At what biaxial strain in the (001) plane does the band gap of Si11Ge (Cm) come to 0.298 eV, to within 0.020 eV? I looked for it with r2SCAN, run in GPAW 26.7.0. Before these calculations, the structures were relaxed with PBE. Any run would have to use one of 0, +1.2, +2.4 and +3.6 %.

The first run, at 0 %, gives 0.790 eV.
Since the first run already used a setting at the end of the range, there was nowhere to go but back. Its value had been too high. I moved to +2.4 %. That run gives 0.453 eV.
The linear estimate from the last two runs is about +3.5 %. I used +3.6 %, the closest setting, and got 0.297 eV.
This one is within the tolerance. The search is finished.

For reference, this is the full list of runs in order.

```
strain (%)  band gap (eV)
0                   0.790
2.4                 0.453
3.6                 0.297
```